Which of these 11 crystals that contain cobalt has a band gap on the k-point mesh of 1.64 eV, to within 0.10 eV? To find out, we calculate the band gap on the k-point mesh for one candidate at a time, using PBE+U in VASP. A gap below 0.1 eV counts as zero.

The following table gives one value per candidate: its formation energy, as found in earlier calculations.

| candidate | structure | formation energy (eV/atom) |
|---|---|---|
| Fe2Co3O5 | C2/m | −1.28 |
| Sr3CoO4F | I4/mcm | −2.82 |
| EuCoGe | Pnma | −0.29 |
| LiFeCoF6 | P321 | −2.69 |
| CoCu5O4 | Aea2 | −0.68 |
| Na5CoO4 | Pmn2_1 | −1.54 |
| Cs4Co3NiF12 | Im-3m | −2.59 |
| Ba2GaCoF9 | P2_1 | −3.42 |
| GdZrCo12P7 | P-6 | −0.80 |
| K4CoNi3F12 | Im-3m | −2.67 |
| SrCo4O7 | C2/c | −1.62 |

Earlier results for crystals that contain cobalt show that those with a higher formation energy mostly have a smaller band gap on the k-point mesh. We can use this to guide our choice among the candidates.

We start with GdZrCo12P7, whose band gap on the k-point mesh comes out as 0.00 eV. Too low. So the next pick has a lower formation energy. Na5CoO4, with −1.54 eV/atom, gives 1.70 eV. This matches the target of 1.64 eV, so this crystal is the one we were looking for. The search took two runs.